Picking from crystals that contain titanium the crystal closest to a target shear modulus

Which of these 12 crystals that contain titanium has a shear modulus of 48.26 GPa, within 5.00 GPa? We find out by calculating one candidate after another with PET-OMat-S in UPET 0.3.1. Earlier calculations give the volume per atom for each candidate, as follows.

| candidate | structure | volume per atom (Å³) |
|---|---|---|
| TiCrN | P3m1 | 10.944 |
| HfTiCu2Ge2 | I4mm | 15.517 |
| Hf3TiMo8 | P-4m2 | 17.785 |
| Li2ZrTi | Imma | 20.303 |
| Zr3Hf2TiC2N4 | Amm2 | 11.928 |
| HfTiNb2N4 | P2/m | 10.868 |
| Ti3CN2 | C2/m | 9.801 |
| ZrTi2CrC4 | C2/m | 10.521 |
| CaTiB4C4 | P4/m | 9.406 |
| Ti3Co2Pt2Si | Pm | 14.285 |
| TiNb2Mo3 | P4/mmm | 16.578 |
| Ti3Co4Ag | R-3m | 13.188 |

Among crystals that contain titanium, a larger volume per atom has mostly gone with a lower shear modulus in earlier results, so the search uses that. We start with TiCrN, which gives 88.08 GPa. Too high, so we go to a larger volume per atom: Ti3Co4Ag (13.188 Å³), which gives 50.14 GPa. This is the crystal that was sought, with a value matching 48.26 GPa.